# Indium-doped crystals and their changes in volume per atom: finding a match

We're looking among 11 indium-doped crystals for one with a change in volume per atom of 1.6 %, give or take 0.1 %. Each candidate is calculated with MACE-MPA-0 in MACE 0.3.16, one after the other.

Earlier calculations give us the distance to the site's neighbours for each candidate. They are collected here:

| candidate | crystal structure | defect | mean distance to neighbours (Å) |
|---|---|---|---|
| Ti2SnC | P6_3/mmc | In-doped, +1.6% biaxial strain in the (0001) plane, cell of 32 atoms | 3.0871 |
| ZnHgTeSe | R3m | In-doped, cell of 28 atoms | 2.8268 |
| SiGeO4 | Cmmm | In-doped, −2.25% biaxial strain in the (001) plane, cell of 24 atoms | 2.0349 |
| TiIrO4 | P-42_1m | In-doped, cell of 24 atoms | 2.1440 |
| SiGe | zinc blende | In-doped, cell of 54 atoms | 2.5886 |
| GaAlP2 | Pmc2_1 | In-doped, cell of 32 atoms | 2.5373 |
| IrRuSi2 | P4/mmm | In-doped, cell of 32 atoms | 2.8545 |
| CdSnAs2 | R-3m | In-doped, cell of 28 atoms | 2.8697 |
| Sc4GaN5 | R-3m | In-doped, cell of 40 atoms | 2.2579 |
| Si2GeSnO8 | Cmm2 | In-doped, cell of 24 atoms | 2.1048 |
| GeSnTeS | R3m | In-doped, cell of 28 atoms | 2.8524 |

The choice is guided by earlier results for indium-doped crystals, in which a larger distance to the site's neighbours mostly came with a smaller change in volume per atom.

Let's begin with In-doped TiIrO4. Its change in volume per atom is 2.9 %. The value is above the target, so we move to In-doped Sc4GaN5, with its larger distance to the site's neighbours of 2.2579 Å. It gives 1.6 %. Since the result is within the tolerance of the target value, this is the crystal we wanted.